This part of the data set records a search for the strain along [0001] under uniaxial stress that brings the mean nearest-neighbour distance of SiSn2C (P3m1) to 2.3084 Å, to within 0.0010 Å, using calculations with PBEsol in VASP. Runs can be carried out at -1.2, 0, +1.2 and +2.4 % and at no other settings.

The initial run is made at 0 % and gives 2.3118 Å. The result up to here was too high. Given that stretching a crystal usually moves its atoms apart, the appropriate next setting was -1.2 %, and it gave 2.3059 Å. No available setting gives a result within the tolerance of the target. The two neighbouring settings -1.2 % and 0 % bracket 2.3084 Å, and the closer of them, -1.2 %, gives 2.3059 Å. A straight line between their results would reach the target at about -0.7 %.